The aim is to find the strain along [100] under uniaxial stress that gives ZrIn2F6 (C2/m) a volume per atom of 19.204 Å³, to within 0.020 Å³. Runs with PBEsol in the unnamed code settle the question. Runs are available only at the following settings: -2, -1, 0, +1 and +2 %.

The first calculation is done at 0 % and comes out at 19.081 Å³.

So far the result is too low. It is known that stretching a crystal usually gives it more volume, which points the search toward +1 %. That run gives 19.200 Å³.

This is close enough to 19.204 Å³, so no further runs are needed.